Sought: which of 10 crystals that contain silicon has a volume per atom of 9.622 Å³, within 0.600 Å³. The volume per atom is calculated with PET-OMAD-S in UPET, one candidate at a time. The mean atomic mass of each candidate is already known and is listed below.

| candidate | structure | mean atomic mass (u) |
|---|---|---|
| HfSiGe4N8 | R3m | 43.5 |
| NiPdPt2Si4 | Pm | 83.5 |
| Ge2SiN4 | Imma | 32.8 |
| Ti2NbVPdSi3 | Pmmm | 53.8 |
| ScTaAl2Si2 | C2 | 56.0 |
| Si3SnO8 | C2/m | 27.6 |
| La4LuSc3Si4 | C2/m | 81.5 |
| Si2GeSn | Fmm2 | 61.9 |
| ZrSiGe2N4 | I-4 | 40.1 |
| Mg2In2CdSiO8 | Cm | 39.1 |

Among crystals that contain silicon, a higher mean atomic mass has mostly gone with a larger volume per atom in earlier results. The choice is guided by this.

The search starts with Ti2NbVPdSi3, for which a volume per atom of 14.123 Å³ is obtained. To bring the result down, ZrSiGe2N4 is calculated next, with a lower mean atomic mass of 40.1 u. It gives 13.907 Å³. Since the last value exceeds the target, a candidate with a lower mean atomic mass is chosen. Si3SnO8 (27.6 u) gives 8.837 Å³. The last two results, joined by a straight line, point to a mean atomic mass of about 29.5 u. Nearest among those left is Ge2SiN4 (32.8 u), which gives 9.351 Å³. With this, a crystal matching the target of 9.622 Å³ is identified. The search ends here.